**LuCrO3 (Pnma): biaxial strain in the (001) plane needed for a chosen density**

The question is at which biaxial strain in the (001) plane the density of LuCrO3 (Pnma) comes to 8.561 g/cm³, within 0.010 g/cm³. It is settled by PBEsol calculations run in the unnamed code. Runs are possible only at 0, +1, +2 and +3 %.

Starting at +1 %: 8.648 g/cm³. Next run: +3 %, chosen because the value is too high and stretching a crystal usually lowers its density. It gives 8.475 g/cm³. The last two runs give a linear estimate of about +2.0 %. Nearest available: +2 %, with 8.560 g/cm³. This is within the tolerance, so the search ends.